Search for a target formation energy among crystals of space group Cm

This entry documents a search among 14 crystals of space group Cm for a formation energy of -2.7472 eV/atom (tolerance 0.0900 eV/atom), evaluating candidates individually with SevenNet-0 in SevenNet. The mean atomic mass of each candidate is already known and is listed below.

| candidate | mean atomic mass (u) |
|---|---|
| AlIn2As3 | 80.23 |
| Sc2AlGaSiO8 | 26.36 |
| YScAl2N4 | 30.48 |
| TaNb3W4Mo4 | 131.57 |
| Ge3SnTe3Se | 99.80 |
| Cd4TeSeS2 | 90.04 |
| Mg5SnO6 | 28.02 |
| Sc3FeBC3 | 29.69 |
| Sc2In4O9 | 46.21 |
| Al2Ga2AsN3 | 38.79 |
| ScAlGaInSe6 | 73.03 |
| Al3InBP5 | 36.14 |
| Y3Sc2InN6 | 46.29 |
| AlIn3Sb2P2 | 84.61 |

For crystals of space group Cm, earlier results indicate that mean atomic mass and formation energy mostly rise together. Candidates with a higher mean atomic mass are therefore expected to have a higher formation energy. Calculated first, Mg5SnO6 has a formation energy of -2.3127 eV/atom. The value is above the target. Next comes a crystal with a lower mean atomic mass: Sc2AlGaSiO8, at 26.36 u. Its result is -2.7904 eV/atom. With this result the target of -2.7472 eV/atom is met within the tolerance, and this crystal is therefore the answer.